At what biaxial strain in the (001) plane does the minimum direct gap of Cs4SnS4 (P-43m) come to 2.361 eV (within 0.006 eV)? To find out, we ran PBE calculations in ABINIT. All geometries were relaxed with PBEsol beforehand. The available settings are 0, +1.2, +2.4 and +3.6 %, and no others can be run.

At 0 %, the first calculation gives 2.409 eV. The first run already used the setting at one end of the range, and the result came out too high. That leaves only the settings on one side, so the next run uses +1.2 %, which gives 2.364 eV. With that, the result is inside the tolerance and no further runs are needed.